**A target electron affinity among films that contain tellurium**

Which of 10 films that contain tellurium has an electron affinity of 4.52 eV, within 0.07 eV? To find out, I calculated the electron affinity with HSE06 in VASP for one candidate after another. I took the crystal structures as relaxed with PBEsol and did not relax them again. Here are the candidates with their band gap, as found in earlier calculations:

| candidate | crystal structure | film | band gap (eV) |
|---|---|---|---|
| MgTe(11-20) | wurtzite | 6.8 Å | 3.5 |
| RhAsTe(001) | P2_13 | 12.3 Å | 0.6 |
| KNaLi2Te2(110) | Pmma | 7.0 Å | 2.5 |
| YAgTe2(100) | P-42_1m | 10.4 Å | 1.2 |
| MgCdTeS(11-20) | R3m | 8.6 Å | 2.8 |
| Pb3TeSe2(010) | P2_1/m | 4.4 Å | 1.9 |
| Zn2CdTe2Se(11-20) | P3m1 | 8.5 Å | 2.5 |
| Hg2Pb3Te5(11-20) | – | 11 Å, Hg at the surface | 0.7 |
| GeSnTeSe(010) | Cm | 10.4 Å | 0.8 |
| TeO2(001) | P4_32_12 | 11.2 Å | 4.2 |

Among films that contain tellurium, the earlier calculations mostly pair a larger band gap with a smaller electron affinity. I applied this rule only to films that contain tellurium when choosing the next candidate.

I started with YAgTe2(100), whose electron affinity came out as 4.41 eV. To bring the value up, I turned to a crystal with a smaller band gap. That was GeSnTeSe(010), at 0.8 eV, which gave 3.93 eV. The result for GeSnTeSe(010) moved away from the target, against the rule of thumb, so the band gap is not all that counts here. I carried on with the search regardless. Since the result was too low, the next candidate needed a smaller band gap. I chose RhAsTe(001), with 0.6 eV, and got 4.55 eV. RhAsTe(001) gives 4.55 eV, close enough to 4.52 eV. In total I needed three runs.